## Adjusting the strain along [100] under uniaxial stress until CaCu2O3 (Pmmn) has the required mean nearest-neighbour distance

The question is which strain along [100] under uniaxial stress gives CaCu2O3 (Pmmn) a mean nearest-neighbour distance of 1.9137 Å, to within 0.0004 Å. I answered it with PBEsol calculations in the unnamed code. Runs are only available at -3, -1.5, 0, +1.5 and +3 %.

Starting at 0 %: 1.9179 Å.

Too high, but one run can't show which way to move. A second run at -3 %: 1.9305 Å.

A straight line through the last two runs reaches the target at about +1.0 %. The nearest available setting is +1.5 %, which gives 1.9145 Å.

Right direction, but not far enough, so next is +3 %: 1.9123 Å.

No setting reaches 1.9137 Å within the tolerance. +1.5 % and +3 % are neighbours and bracket it, but both miss. The closest is +1.5 % with 1.9145 Å, and a straight line between the two results crosses 1.9137 Å at about +2.0 %.